This search looked for a crystal among 14 crystals of three elements whose effective hole mass was 0.708 mₑ to within 0.090 mₑ. Each candidate was calculated separately with r2SCAN in the unnamed plane-wave code.

The following values of band gap, one per candidate, came from earlier calculations.

| candidate | structure | band gap (eV) |
|---|---|---|
| Zn3PbTe4 | P6_3mc | 0.676 |
| Cs3Bi2Br9 | P-3m1 | 2.878 |
| MnCd3Se4 | Pmm2 | 1.216 |
| CsIBr2 | R-3m | 2.154 |
| Ga5InN6 | P3m1 | 1.187 |
| MgZn2Te3 | P6_3mc | 1.903 |
| YAgS2 | P-42_1m | 1.630 |
| TaAgO3 | Fd-3m | 1.393 |
| Gd2Ti2O7 | Fd-3m | 3.187 |
| Li4HN | I4_1/a | 2.474 |
| ZrSi5C6 | P3m1 | 1.155 |
| GaAlSb2 | Pmn2_1 | 0.784 |
| Y3NbO7 | Pnma | 3.489 |
| ZnGa2Se4 | I-4 | 2.041 |

For crystals of three elements, earlier results indicated that effective hole mass mostly rose with band gap, with a larger band gap giving a larger effective hole mass. Candidates were chosen accordingly.

The first calculation, for CsIBr2, gave 1.455 mₑ. The result was above the target, so the next candidate had a smaller band gap. This was MnCd3Se4 (1.216 eV), which gave 0.350 mₑ. A straight line through the last two results gave about 1.520 eV for the band gap at the target. The candidate left closest to this was YAgS2, at 1.630 eV, and it gave 0.675 mₑ. The tolerance was met with this crystal, and the search ended.